**Strain along [1-100] under uniaxial stress as a control parameter for the transverse strain of GdYO3 (P3m1)**

The strain along [1-100] under uniaxial stress at which the transverse strain of GdYO3 (P3m1) equals 0.930 % within 0.090 % is sought. Calculations are carried out with PBEsol in VASP. Runs are restricted to the settings -2, -1, +1 and +2 %.

Starting at +2 %, the first result is -0.809 %. So far the result is too low. It is known that a crystal that is stretched in one direction usually shrinks across it. The search is therefore moved to -1 %, and 0.445 % is obtained. A straight line through the last two runs reaches the target at about -2.2 %. The nearest available setting, -2 %, is used next and gives 0.928 %. With this result inside the tolerance, the search is complete after three runs.